For LiIn2CuSe4 (I-4), the question is which biaxial strain in the (001) plane gives a mean nearest-neighbour distance of 2.4585 Å within 0.0005 Å. It is answered with PBEsol calculations, run in GPAW. Only the settings -1.5, -1, -0.5 and 0 % are available for runs.

The search starts at 0 %, with a result of 2.4676 Å. It is known that stretching a crystal usually moves its atoms apart. As the value obtained so far is too high, the search moves to -1 %, and the result there is 2.4615 Å. A linear estimate from the last two results places the target near -1.49 %, so the next run is at -1.5 %, the closest setting. It gives 2.4585 Å. This is within the tolerance of the target, so the search ends after three runs.